Using PBEsol in the unnamed code, we looked for the strain along [11-20] under uniaxial stress at which the density of Ta2AsP (P-6m2) equals 11.918 g/cm³ to within 0.008 g/cm³. The settings open to us are 0, +1, +2 and +3 %, and no runs are possible in between.

At +3 %, the first calculation yields 11.812 g/cm³. Our current value is too low. Physics points the way here: stretching a crystal usually lowers its density. Following that, we moved to +2 % and obtained 11.865 g/cm³.

Drawing a straight line through the last two results puts the target near +1.0 %, so we run at +1 %, the closest setting available, and get 11.917 g/cm³. This lies within the tolerance of the target, so the search ends here, after three runs.

For reference, all of these runs are collected here in the order in which they were made.

| strain (%) | density (g/cm³) |
|---|---|
| 3 | 11.812 |
| 2 | 11.865 |
| 1 | 11.917 |